Search for a prescribed heat capacity at 300 K among crystals of space group Pm-3m that contain tellurium

PBEsol calculations in Quantum ESPRESSO, one candidate at a time, are used to find which of 10 crystals of space group Pm-3m that contain tellurium reaches a heat capacity at 300 K of 25.44 J/(K·mol of atoms) within 0.06 J/(K·mol of atoms). Known values of mean atomic mass for all candidates are given below.

```
candidate,mean atomic mass (u)
Ba4TeS3,96.64
SrCa3Te4,89.78
Ca4Te3Se,77.76
La3PbTe4,141.79
Ca4TeS3,48.01
SrPb3Te4,152.45
La4P3Te,97.02
Sr4TeS3,71.78
La4PTe3,121.18
Li8Te3S,39.20
```

Earlier results for crystals of space group Pm-3m that contain tellurium show that a higher mean atomic mass mostly goes with a higher heat capacity at 300 K, which guides the choice. We start with Sr4TeS3, whose heat capacity at 300 K comes out as 24.55 J/(K·mol of atoms). To raise the result, the next candidate has a higher mean atomic mass: La4PTe3 at 121.18 u, yielding 25.09 J/(K·mol of atoms). The result falls short of the target. Next is La3PbTe4, with a higher mean atomic mass of 141.79 u, which yields 25.43 J/(K·mol of atoms). The search stops here: this is the crystal sought.